# Solution: choosing the share of Hf replaced by V that gives HfB2 (P6/mmm) its wanted maximum zone-centre vibration frequency

For HfB2 (P6/mmm), find the share of Hf replaced by V at which the maximum zone-centre vibration frequency comes to 761.7 cm⁻¹ within 9.0 cm⁻¹. Each run is a calculation with PET-OMAD-S in UPET 0.3.1. Results can be obtained for 0, 33.3, 66.7 and 100 %, and for no other settings.

To begin, 66.7 % is tried, giving 947.4 cm⁻¹.

That is too high, and one run alone does not show which way to go, so a second run is made at 0 %. It gives 762.3 cm⁻¹.

Here the result meets the target of 761.7 cm⁻¹ within the tolerance, and the search is finished.